Finding a crystal with a set mean nearest-neighbour distance among crystals that contain nickel

Among 13 crystals that contain nickel, we look for one with a mean nearest-neighbour distance of 2.535 Å, within 0.010 Å. The mean nearest-neighbour distance is calculated with SevenNet-0 in SevenNet for one candidate after another. The following table gives the mean atomic mass of all candidates, known before the search begins.

| candidate | structure | mean atomic mass (u) |
|---|---|---|
| FeCoNi6 | Cmmm | 58.37 |
| InNi2 | P6_3/mmc | 77.40 |
| CoNiSiGe | Pmm2 | 54.59 |
| ZnNi4O5 | C2/m | 38.01 |
| MnNiPdPt | Pmmm | 103.78 |
| Al3Ni2 | P-3m1 | 39.67 |
| MnFeCoNi5 | Pmmm | 57.90 |
| CoNiSi | half-Heusler | 48.57 |
| Al3NiPtRh | P3m1 | 72.94 |
| NiAgPd4Sn2 | Pmmm | 103.71 |
| Ni3Si5Sb | P3m1 | 48.70 |
| SrMnNiAs2 | I-4m2 | 70.22 |
| Zr3Ni2RuSi3 | P3m1 | 64.04 |

We let earlier results for crystals that contain nickel guide the choice. In those, a higher mean atomic mass mostly came with a larger mean nearest-neighbour distance.

1. Starting with MnNiPdPt, we obtain 2.672 Å.
2. This is too high, so we turn to a crystal with a lower mean atomic mass: InNi2, whose mean atomic mass is 77.40 u. It gives 2.532 Å.

The search is finished, since this crystal comes close enough to 2.535 Å. It took two runs.